# Control of minimum direct gap in CdS (zinc blende) by shear strain between [001] and [110]

This section searches for the shear strain between [001] and [110] that gives CdS (zinc blende) a minimum direct gap of 0.996 eV, with a tolerance of 0.006 eV. All runs use PW91, as implemented in GPAW 26.7.0. Calculations are available only at 0, +1.5, +3 and +4.5 %.

A first calculation at 0 % gives 1.008 eV.

With the extreme setting already giving too high a value, only settings in one direction are left to test. Next is +3 %, with a result of 0.949 eV.

The runs at 0 % and +3 % lie on either side of the target. At +1.5 %, between them, the value is 0.980 eV.

Since 0.996 eV falls between the results for the neighbouring settings 0 % and +1.5 %, and neither result is within the tolerance, no setting is accepted. The closest is 0 %, with 1.008 eV. A straight line through both results meets the target at about +0.6 %.